Which of 8 films with (101) faces has a minimum direct gap of 2.2 eV, within 0.2 eV? The minimum direct gap is calculated with r2SCAN in the unnamed plane-wave code, one candidate at a time.

For each candidate, the mean nearest-neighbour distance is known from earlier calculations:

\begin{tabular}{lrrr}
\hline
candidate & crystal structure & film & mean nearest-neighbour distance (Å) \\
\hline
LiCuS(101) & P4\_2/mmc & 9.5 Å & 2.34 \\
LaZnPO(101) & P4/nmm & 3.6 Å & 2.28 \\
ZrO2(101) & P4\_2/nmc & 14.7 Å & 2.07 \\
SiO2(101) & P4\_12\_12 & 4.1 Å & 1.63 \\
BaAlGeF(101) & P4/nmm & 7.7 Å & 2.53 \\
CaWO4(101) & I4\_1/a & 4.7 Å & 1.85 \\
LaClO(101) & P4/nmm & 14.2 Å & 2.57 \\
CO2(101) & P4\_12\_12 & 9.9 Å & 1.30 \\
\hline
\end{tabular}

Among films with (101) faces, a larger mean nearest-neighbour distance has mostly gone with a smaller minimum direct gap in earlier results. The search uses this to pick the next candidate.

A first calculation for SiO2(101) yields 6.4 eV.

The target lies below this value, so BaAlGeF(101), at a larger mean nearest-neighbour distance of 2.53 Å, is calculated next: 0.1 eV.

A linear estimate from the last two results gives a mean nearest-neighbour distance of about 2.23 Å. Of the remaining candidates, LaZnPO(101) (2.28 Å) is closest. It yields 2.1 eV.

This is the crystal sought. The search took three runs.